The task: find one of 10 crystals that contain potassium whose minimum direct gap is 4.688 eV, within 0.300 eV. We calculate candidates one by one with TASK in GPAW. r2SCAN provides the relaxed structures. The calculations here start from them. The mean atomic mass of every candidate is already known. The table lists it.

| candidate | mean atomic mass (u) |
|---|---|
| KFeSe2 (C2/c) | 63 |
| K2SnCl6 (P2_1/c) | 46 |
| KIrS2 (P-3m1) | 74 |
| K3Sb (P6_3/mmc) | 60 |
| K2Te (antifluorite) | 69 |
| Rb2KInF6 (Fm-3m) | 44 |
| KTaO3 (cubic perovskite) | 54 |
| KMg2InS4 (I-42m) | 41 |
| KCl (rock salt) | 37 |
| KMgSb (P4/nmm) | 62 |

For crystals that contain potassium, earlier results link the two properties: when the mean atomic mass is higher, the minimum direct gap is mostly smaller. We choose candidates with this in mind.

1. K3Sb goes first. It gives 2.191 eV.
2. We need a higher value, so we move to a lower mean atomic mass. K2SnCl6 has 46 u and gives 4.109 eV.
3. A straight line through the last two results puts the target at a mean atomic mass of about 42 u. KMg2InS4 comes nearest among those left, with 41 u. It gives 4.491 eV.

This is the crystal we are looking for, so the search ends.